**Screening films with (111) faces by surface energy**

Among 12 films with (111) faces, the aim was to find one whose surface energy is 1.885 J/m², give or take 0.050 J/m². Each candidate was calculated in turn with PBE, using GPAW.

Here are the mean nearest-neighbour distances of the candidates, as known from previous calculations:

```
candidate   crystal structure    film  mean nearest-neighbour distance (Å)
Zr(111)                   fcc   7.7 Å                                3.102
Cu2O(111)               Pn-3m   7.5 Å                                1.869
K2Te(111)        antifluorite  14.3 Å                                3.541
VPt3(111)          Cu3Au type   9.0 Å                                2.640
Be2B(111)        antifluorite   7.9 Å                                1.931
Ni(111)                   fcc   4.1 Å                                2.444
In2Pt(111)       antifluorite   7.5 Å                                2.790
Fe3Pd(111)         Cu3Au type   4.3 Å                                2.478
Au(111)                   fcc   7.2 Å                                2.952
Fe3Pt(111)         Cu3Au type   8.6 Å                                2.622
Pt(111)                   fcc   6.9 Å                                2.805
TaCo3(111)         Cu3Au type   6.3 Å                                2.525
```

Earlier results for films with (111) faces show that those with a larger mean nearest-neighbour distance mostly have a lower surface energy, and I used that to guide the choice.

First up was Au(111), at 0.697 J/m².

That is too low, so the next candidate had a smaller mean nearest-neighbour distance: Ni(111), at 2.444 Å. It gave 1.909 J/m².

This crystal fits the target, so no further candidates needed checking.